## The biaxial strain in its plane that gives CaCl2 (single layer) a chosen band gap

At which biaxial strain in its plane does the band gap of CaCl2 (single layer) reach 10.16 eV? A deviation of 0.01 eV is allowed. The runs use GLLB-SC in GPAW. The geometries were not relaxed in this step. They had been relaxed with r2SCAN before. The settings at which a calculation may be performed are restricted to -1.2, 0, +1.2 and +2.4 %.

The first result is 10.05 eV. It comes from the run at 0 %. Too low so far. One point cannot show the trend. The next run is at -1.2 %, and it gives 9.99 eV.

The last two runs give a straight line. That line hits the target at roughly +2.2 %. So the next run is at +2.4 %. It yields 10.16 eV. The target is met within the tolerance. That ends the search after three runs.